Among 11 films that contain hafnium, one was sought with an ionisation energy of 7.006 eV, within 0.100 eV. The PBE calculations, run in Quantum ESPRESSO, took one candidate at a time. Previous calculations supplied the starting point, namely the mean nearest-neighbour distance of each candidate, listed here.

```
candidate       crystal structure    film  mean nearest-neighbour distance (Å)
Ba2HfO4(001)               I4/mmm  20.4 Å                               2.2725
HfSiSe(100)                P4/nmm   3.6 Å                               2.5174
ZrHfO4(100)                  Pmmn   5.4 Å                               2.0676
SrHfO3(100)                I4/mcm   5.8 Å                               2.1010
BaSrHf2O6(100)              I-42m   5.9 Å                               2.1164
MgHf2O5(010)                 Cmcm  10.3 Å                               1.9913
Zr2HfTiO8(010)               Cmmm   6.8 Å                               1.9628
HfO2(001)                  P2_1/c   5.2 Å                               1.9916
HfPbS3(010)                  Pnma   5.7 Å                               2.4728
Sr2ZrHfO6(001)             P2_1/c   5.9 Å                               2.0902
Li2HfF6(11-20)              P-31m   7.5 Å                               1.8978
```

Among films that contain hafnium, a larger mean nearest-neighbour distance had mostly gone together with a lower ionisation energy in earlier results. The search made use of this.

First came HfSiSe(100), and its ionisation energy turned out to be 4.825 eV. Too low, and the search moved to a smaller mean nearest-neighbour distance, choosing SrHfO3(100) (2.1010 Å), which gave 5.300 eV. With the result too low, the next pick was Li2HfF6(11-20), whose mean nearest-neighbour distance was smaller at 1.8978 Å. It gave 7.622 eV. Joining the last two results with a straight line suggested a mean nearest-neighbour distance near 1.9517 Å. Zr2HfTiO8(010), at 1.9628 Å, was the nearest remaining choice and gave 7.296 eV. Fitting a straight line to the two latest results gave a mean nearest-neighbour distance of about 2.0206 Å. The nearest remaining candidate, HfO2(001) with 1.9916 Å, yielded 7.075 eV. This was the crystal in question, since its value lay within the tolerance of the target.